Change in volume per atom across antimony-doped crystals

Goal: find, among 11 antimony-doped crystals, a crystal whose change in volume per atom is 2.14 % within 0.10 %. Calculations use MACE-MPA-0+D3(BJ) in MACE, one candidate at a time. Distances to the site's neighbours for each candidate, from earlier calculations:

```
candidate,crystal structure,defect,mean distance to neighbours (Å)
WTeS,P-6m2,"Sb-doped, cell of 24 atoms",2.756
Si2Ge3SnN8,Pm,"Sb-doped, cell of 28 atoms",1.947
Hf3Se2S4,P-3m1,"Sb-doped, cell of 36 atoms",2.928
Si2GeC,I-42d,"Sb-doped, cell of 32 atoms",2.555
W3MoTe2Se6,P3m1,"Sb-doped, cell of 48 atoms",2.747
WMo3Se2S6,P3m1,"Sb-doped, cell of 36 atoms",2.768
Zn3CdS4,P3m1,"Sb-doped, cell of 32 atoms",2.630
Mo2TeS3,Imm2,"Sb-doped, cell of 24 atoms",2.802
MgCdCl4,C2/m,"Sb-doped, cell of 36 atoms",2.689
ZrSnSeS3,P3m1,"Sb-doped, cell of 24 atoms",2.895
GeO2,C2,"Sb-doped, cell of 24 atoms",2.002
```

For antimony-doped crystals, past results show a larger distance to the site's neighbours usually together with a smaller change in volume per atom. Candidates are picked accordingly. Starting with Sb-doped W3MoTe2Se6, the result is 0.31 %. Too low. Next is Sb-doped Si2GeC, which has a smaller distance to the site's neighbours (2.555 Å), giving 2.02 %. The result lies below the target, so the search moves to a smaller distance to the site's neighbours. Sb-doped GeO2, at 2.002 Å, gives 3.20 %. Search closed without a result. The target was 2.14 %, and from the completed runs and the search rule the distance to the site's neighbours needed falls between 2.002 Å and 2.555 Å. For the candidates still untried, every distance to the site's neighbours lies outside that range. Sb-doped Si2GeC's result of 2.02 % came closest.